A target mean nearest-neighbour distance among crystals of space group Cmmm

The search covers 15 crystals of space group Cmmm and looks for a mean nearest-neighbour distance of 1.863 Å, allowing 0.040 Å. Candidates are calculated singly with PET-OMAD-S, using UPET 0.3.1.

The table below gives the mean atomic mass of each candidate, which is available before the search begins.

| candidate | mean atomic mass (u) |
|---|---|
| HfTi3O8 | 38 |
| HfTiN | 80 |
| PtSO | 81 |
| RhIrO4 | 60 |
| NbMo5 | 95 |
| VWSi4 | 58 |
| TaNb3C4 | 63 |
| Ba2CaNb3O9 | 49 |
| TaNb | 137 |
| SiGeO4 | 27 |
| CrWO6 | 41 |
| W3N8 | 60 |
| ZrTiO4 | 34 |
| WMoO5 | 51 |
| Ti4Al3In | 48 |

In earlier results for crystals of space group Cmmm, crystals whose mean atomic mass is higher mostly have a mean nearest-neighbour distance that is larger, which serves as a guide for the selection.

Starting the search, TaNb is calculated first and gives 2.836 Å. Since the result lies above the target, a crystal with a lower mean atomic mass is taken next: RhIrO4, at 60 u, which gives 1.945 Å. The linear estimate from the last two results is a mean atomic mass of about 53 u. Among those left, WMoO5 lies closest (51 u) and gives 1.862 Å. This crystal is therefore the one the search was looking for, and the search ends after three runs.